# Screening crystals that contain cobalt for a target formation energy

To identify which of 13 crystals that contain cobalt has a formation energy of -0.3468 eV/atom, within 0.0300 eV/atom, candidates are calculated singly with PBEsol in Quantum ESPRESSO 7.5. The table below gives the known mean atomic mass of each candidate.

```
candidate	mean atomic mass (u)
CoNi (R-3m)	59
FeCoNiPd (Pmmm)	70
LiCo2AuO4 (C2/m)	48
Mn3CoNi8 (Pmmm)	58
Al3Co2Rh (P-3m1)	50
CoRuSi2 (P2_1)	54
Fe2CoNi2Pt3 (Cmmm)	109
FeCo2Pt (P-6m2)	92
CoCuS2 (R-3m)	47
Co5Re3 (Pmm2)	107
Co3Cu3Sb2 (P-4m2)	76
ZnCo3Au3Pd (P4mm)	117
Al4Co3 (C2/m)	41
```

As a guide, earlier data on crystals that contain cobalt show that the formation energy is mostly higher for those whose mean atomic mass is higher.

The first candidate is FeCoNiPd, with a calculated formation energy of -0.0170 eV/atom. The value lies above the target, so CoCuS2, whose mean atomic mass is lower at 47 u, is calculated next. It gives -0.3666 eV/atom. The search ends here, since this crystal meets the target within the tolerance.